## Target band gap of Si2Ge (P3m1): determination of the required biaxial strain in the (11-20) plane

Sought is the biaxial strain in the (11-20) plane at which Si2Ge (P3m1) has a band gap of 0.34 eV, within 0.02 eV. Calculations with PBEsol in the unnamed plane-wave code are used. Only -2.4, -1.6, -0.8 and 0 % are supported as settings for new runs.

The calculation at 0 % yields 0.43 eV. A result above the target was obtained at the very first setting, which lay at one end of the range. Only one direction was therefore left open, and −1.6 % was run next, giving 0.18 eV. Linear estimation from the last two runs gives about −0.58 %. The run is made at −0.8 %, the closest available, with the result 0.33 eV. This result lies within the tolerance of the target value, so no further runs were made.